### Setting the mean nearest-neighbour distance of Ca2VN3 (C2/c) through control of biaxial strain in the (001) plane

The question addressed here is at which biaxial strain in the (001) plane the mean nearest-neighbour distance of Ca2VN3 (C2/c) equals 1.989 Å to within 0.001 Å. Calculations with PBEsol in the unnamed plane-wave code are used to answer it. The available runs are restricted to the settings 0, +0.75, +1.5 and +2.25 %.

At 0 %, the first run yields 1.986 Å. The last value was too low. Because stretching a crystal usually moves its atoms apart, the search continued at +1.5 %, where the value is 1.992 Å. A linear estimate from the last two runs places the target near +0.75 %. The closest setting available, +0.75 %, yields 1.989 Å. With this result the target of 1.989 Å is met within the tolerance, and the search ends.

All calculations are collected in the following table, in order of execution.

```
strain (%)  mean nearest-neighbour distance (Å)
0                                         1.986
1.5                                       1.992
0.75                                      1.989
```